## Searching crystals of four elements for a chosen band gap

The task is to find which of 11 crystals of four elements has a band gap of 1.8 eV, within 0.1 eV. The band gap is calculated for one candidate at a time with PBE+D3(BJ) in GPAW. We did not relax the structures with the same method: that step was done with PBEsol. Each candidate's mean atomic mass is known in advance. The values are:

```
candidate	structure	mean atomic mass (u)
Al2Ga2BiSb3	Pmm2	95.96
CdCu2SnSe4	I-42m	84.26
Mg2Zn2CdO5	Cm	37.18
Zn3CdHg2Se6	Cm	98.63
Cu2HgSnSe4	I-42m	95.28
Ga4As2PN	Aem2	59.21
SiGe2SnO8	Immm	35.00
Mg2Zn3CdO6	P3m1	37.76
Al4InSb2As3	Cm	69.10
Zn6HgPbS8	P3m1	66.03
Zn2SiGeN4	P2_1	35.94
```

The search is guided by a trend seen in earlier results for crystals of four elements. Those with a higher mean atomic mass mostly have a smaller band gap.

1. We start with Zn6HgPbS8, which gives 0.0 eV.
2. The target lies above this result, so the search continues with SiGe2SnO8, which has a lower mean atomic mass of 35.00 u. It yields 1.8 eV.

Its result is within the tolerance, so the search stops here with this crystal as the answer.